A lattice parameter c of 18.7862 Å, within 0.0600 Å, is targeted for NaInS2 (R-3m) by varying the share of Na replaced by Ag. All runs were made in Quantum ESPRESSO with PBEsol. It should be kept in mind that calculations are possible at 0, 33.3, 66.7 and 100 % and at no other settings.

The first run, at 33.3 %, gives 19.5213 Å.

As the result is too high and the direction is not yet clear from one point, 0 % was tried as well. This gives 19.9042 Å.

A linear estimate from the last two runs puts the target at about 97 %. The closest setting available, 100 %, was used and gives 18.7903 Å.

This falls within the tolerance, so the search is complete after three runs.